# Locating a target density among crystals that contain nitrogen

Which of 13 crystals that contain nitrogen has a density of 7.680 g/cm³, within 0.300 g/cm³, is determined with PET-OMAD-S in UPET, the density being calculated for one candidate at a time. The table below gives the mean atomic mass, which is known beforehand for each candidate.

| candidate | mean atomic mass (u) |
|---|---|
| Ta2Nb3N5 (R-3m) | 71.07 |
| ZrTi3Nb2N6 (P3m1) | 42.06 |
| Al3AsPN (Imm2) | 33.47 |
| Hf2TiN3 (C2/m) | 74.48 |
| TiAlN2 (P-4m2) | 25.72 |
| Ta3NbCN3 (Cm) | 86.22 |
| TaNb2N3 (C2/m) | 68.13 |
| HfTi3CN3 (Pm-3m) | 47.02 |
| MgSiN2 (P3m1) | 20.10 |
| Ti2NbCN2 (I4mm) | 38.11 |
| ScGaN2 (Cm) | 35.67 |
| ZrSiGe4N8 (R3m) | 37.28 |
| Nb5CN4 (R-3m) | 53.26 |

The choice is guided by earlier results for crystals that contain nitrogen, in which those with a higher mean atomic mass mostly have a higher density. Hf2TiN3 is calculated first and yields 11.515 g/cm³. This is too high, so a crystal with a lower mean atomic mass is taken next: Nb5CN4, with 53.26 u. It gives 8.317 g/cm³. With a straight line through the last two results, the target is placed at a mean atomic mass of about 49.03 u. Of the candidates left, HfTi3CN3 is nearest, at 47.02 u, and the result is 7.779 g/cm³. The crystal sought is thus found after three runs.